# Matching a set volume per atom for MgGa2O4 (spinel) by varying the biaxial strain in the (001) plane

Runs with PET-MAD-S 1.6+D3(BJ) in UPET are used to determine the biaxial strain in the (001) plane at which MgGa2O4 (spinel) has a volume per atom of 10.47 Å³, within 0.02 Å³. Calculations are available only at 0, +1.5, +3 and +4.5 %.

The first run, at +1.5 %, gives 10.38 Å³. At this stage the result is too low. It is known that stretching a crystal usually gives it more volume, so the search moved to +4.5 %, which gave 10.58 Å³. The last two runs, joined by a straight line, reach the target at approximately +2.9 %. The next run is therefore at +3 %, which gives 10.47 Å³. This lies within the tolerance, so the search ends here.